We search 11 crystals that contain zinc for a band gap of 2.70 eV. The tolerance is 0.10 eV. Candidates are calculated one after the other with SCAN in GPAW 26.7.0. Earlier calculations provide the following values of formation energy.

```
candidate   structure  formation energy (eV/atom)
ZnAg2Ge       Heusler                        0.19
Zn2Cd2SeS3       P3m1                       -0.82
Zn2Be2SeS3       P3m1                       -1.00
ZnBeS2          P-4m2                       -1.10
Li4Zn4AsP3      P-43m                       -0.61
NaZn2CuH6       Fm-3m                        0.29
Zn4Te2SeS       P-42m                       -0.64
Zn2TeSe          P3m1                       -0.60
Zn3TeSe2        I-4m2                       -0.66
Zn4SeS3         P-43m                       -0.93
Li4Zn4As3P      P-43m                       -0.58
```

This trend holds for crystals that contain zinc in earlier results: a higher formation energy mostly means a smaller band gap. It guides the next choice. A first calculation, for Li4Zn4As3P, gives 1.32 eV. Since the value is too low, we try ZnBeS2. Its formation energy of -1.10 eV/atom is lower. The result is 3.51 eV. A linear estimate from the last two results points to a formation energy near -0.91 eV/atom. The closest remaining candidate is Zn4SeS3 (-0.93 eV/atom). Its result is 2.38 eV. A straight line gives about -0.98 eV/atom for the formation energy. Among the remaining crystals, Zn2Be2SeS3 (-1.00 eV/atom) is nearest. The result is 2.72 eV. This crystal is the one sought, and the search stops.